# Selecting among crystals that contain barium by effective electron mass

Which of 10 crystals that contain barium has an effective electron mass of 0.522 mₑ, within 0.007 mₑ? To answer this, the candidates are calculated one at a time with TPSS in Quantum ESPRESSO 7.5. The structures used here come from an earlier relaxation with r2SCAN.

The table below lists the minimum direct gap of each candidate. These values come from earlier calculations.

| candidate | minimum direct gap (eV) |
|---|---|
| Ba2MgB2O6 (R-3m) | 5.1 |
| Ba3AlPO7 (P6_3mc) | 3.8 |
| Ba2CaB2O6 (R-3m) | 4.6 |
| BaMoS4 (I4_1/a) | 1.3 |
| Ba3BPO7 (P6_3mc) | 4.0 |
| Ba2ZrTiO6 (Fm-3m) | 2.6 |
| Ba2ZnB2O6 (R-3m) | 4.0 |
| Ba2ZrTiO6 (P4/mmm) | 2.6 |
| BaO (rock salt) | 2.1 |
| Ba2HfTiO6 (P4/mmm) | 2.6 |

Earlier work on crystals that contain barium gives a rule. A larger minimum direct gap mostly means a smaller effective electron mass. The search follows this rule. First, Ba2ZrTiO6 (P4/mmm) is calculated. The result is 0.618 mₑ. This lies above the target. A crystal with a larger minimum direct gap is tried next: Ba3AlPO7, at 3.8 eV. The result is 0.519 mₑ. That matches the target. No further crystal needs to be checked.